Here we search for a shear modulus of 21.6 GPa, within 0.5 GPa, among 11 crystals that contain zinc. Candidates are calculated one at a time with Stillinger-Weber in LAMMPS.

Earlier calculations give the mean nearest-neighbour distance of each candidate, listed in the table below.

```
candidate,mean nearest-neighbour distance (Å)
Zn5CdSe3S3 (P3m1),2.4070
Zn5HgSe6 (P3m1),2.4645
ZnCd2HgSe2S2 (Aem2),2.4826
Zn2Cd2Se3S (Pm),2.4490
Zn5TeSeS3 (C222_1),2.4103
Zn3HgTe3S (P3m1),2.5522
Zn3CdSe4 (P3m1),2.4683
ZnCd3Se3S (Pm),2.5019
Zn4CdSe2S3 (Cm),2.3936
Zn4CdTe4Se (R3m),2.6027
Zn2Hg2TeSeS2 (Pm),2.4499
```

We pick candidates with one trend in mind. In earlier results for crystals that contain zinc, a larger mean nearest-neighbour distance mostly came with a lower shear modulus.

First we calculate Zn5TeSeS3 and obtain 28.5 GPa. That is too high, so the next candidate should have a larger mean nearest-neighbour distance: ZnCd3Se3S, with 2.5019 Å. It gives 33.3 GPa. With ZnCd3Se3S, the result moved the wrong way. The rule of thumb does not always hold, so other things besides the mean nearest-neighbour distance matter. The search continues. We need a lower result, which points to a larger mean nearest-neighbour distance. Zn4CdTe4Se, with 2.6027 Å, gives 21.9 GPa. This is within the tolerance, so this crystal is the one we were looking for.